At which biaxial strain in the (100) plane does HfWO5 (C2) reach a minimum direct gap of 2.731 eV, within 0.010 eV? I worked this out with r2SCAN calculations in VASP 6.6.1. Only 0, +1.2, +2.4 and +3.6 % are available as settings for these runs.

The run at +3.6 % came first, with 2.673 eV. Because the starting run was at the edge of the settings and fell short, the candidates narrowed to one side. Running +1.2 % gave 2.798 eV.

The last two runs, joined by a straight line, point to roughly +2.5 %. I used +2.4 %, the closest available, and it gave 2.731 eV. With that, the target of 2.731 eV is met within the tolerance, and the search is done.